This search addresses the pressure at which MgPbSeS (R3m) attains a lattice parameter c of 21.8911 Å (tolerance 0.0300 Å), using GPAW 26.7.0 at the PBE level. The accessible settings were limited to 0, 2, 4 and 6 GPa, and no intermediate values were considered.

An initial run at 0 GPa yields 22.4602 Å. The value obtained so far was too high. Since pressure usually shortens the lattice parameters, the search was moved to 4 GPa, where 22.0126 Å was obtained.

From a straight line through the two most recent results, the target is expected at about 5.1 GPa. At 6 GPa, the nearest available setting, 21.8865 Å is obtained. With this value, the target of 21.8911 Å is reached within the tolerance after three runs, and the search was stopped.